Among 13 point defects in crystals that contain germanium, I'm looking for one whose maximum gap near the Fermi level comes to 2.893 eV, within 0.100 eV. Method: PBEsol in VASP 6.6.1, one candidate per run.

The table lists the distance to the site's neighbours of each candidate, known from previous calculations.

```
candidate,crystal structure,defect,mean distance to neighbours (Å)
SiGe2Sn3N8,Pm,16.7% V,1.848
Si2GeSn3N8,Pm,"Bi-doped, cell of 28 atoms",2.158
Si2GeSnO8,Immm,16.7% Al,1.908
ZrPtGe,half-Heusler,"Ta-doped, cell of 24 atoms",2.573
Si2GeN4,Cc,"B-doped, cell of 28 atoms",1.592
Mg2SiGeN4,Pc,"C-doped, cell of 32 atoms",2.000
Si5Ge,Imm2,20% As,2.420
K2Hg3Ge2S8,C2,12.5% Cl,2.277
Si3Ge3N8,P-6,12.5% O,1.936
SiGe,zinc blende,"B-doped, cell of 32 atoms",2.117
Si5GeN8,Pm,"C-doped, cell of 28 atoms",1.807
Ge3N4,P31c,"S-doped, cell of 28 atoms",2.341
GeSn3O8,Pmmm,"Al-doped, cell of 24 atoms",1.964
```

Earlier results for point defects in crystals that contain germanium show that those with a larger distance to the site's neighbours mostly have a smaller maximum gap near the Fermi level. That guides which candidate to try.

I started with Bi-doped Si2GeSn3N8, which gives a maximum gap near the Fermi level of 0.352 eV. The result is below the target, so the next candidate should have a smaller distance to the site's neighbours. B-doped Si2GeN4 has 1.592 Å and comes out at 3.294 eV. The result is above the target, so the next candidate should have a larger distance to the site's neighbours. C-doped Si5GeN8 has 1.807 Å and comes out at 2.920 eV. This crystal fits the target of 2.893 eV. The search ends here.